Using RPBE as run in VASP, calculations are performed for ScN (rock salt) at several values of the share of Sc replaced by Al until its mean nearest-neighbour distance lies within 0.0100 Å of 2.1277 Å. It should be kept in mind that the runs are restricted to the settings 0, 25, 50, 75 and 100 %.

The first calculation, at 25 %, gives 2.2338 Å. This is too high, and a single run does not show which way the setting should move, so a second run is made at 50 %. It gives 2.1797 Å. Drawing a straight line through the last two runs places the target near 74 %. The closest setting that can be used is 75 %, and there the result is 2.1218 Å. This result lies close enough to the target, so no further runs are needed.